How to set the pressure so that FePd2Pt (Heusler) reaches a chosen density

At what pressure does FePd2Pt (Heusler) reach a density of 13.24 g/cm³, to within 0.03 g/cm³? Calculations with PET-OMat-S in UPET can settle this. Only the following settings are available for the runs: 0, 2, 4, 6 and 8 GPa.

At 0 GPa the result is 12.83 g/cm³.

The value so far is too low. Since pressure raises the density, the next setting to try is 2 GPa, and that gives 12.97 g/cm³.

Drawing a straight line through the last two points puts the target near 5.9 GPa. The closest setting I can use is 6 GPa, and it gives 13.25 g/cm³.

That meets the target within the tolerance, and the search ends here.